We want to find the strain along [0001] under uniaxial stress at which the volume per atom of YCuO2 (P6_3/mmc) comes to 15.08 Å³, to within 0.01 Å³, and use PBEsol calculations in the unnamed plane-wave code for this purpose. Runs exist for -1.6, -0.8, 0, +0.8 and +1.6 % and for no other settings, so the question has to be answered on this grid.

A first calculation at 0 % yields 15.05 Å³. Our current result is too low. We know from physics that stretching a crystal usually gives it more volume. This points to +0.8 % as the next setting, and the calculation gives 15.08 Å³. This result is close enough to the target of 15.08 Å³, and the search stops after two runs.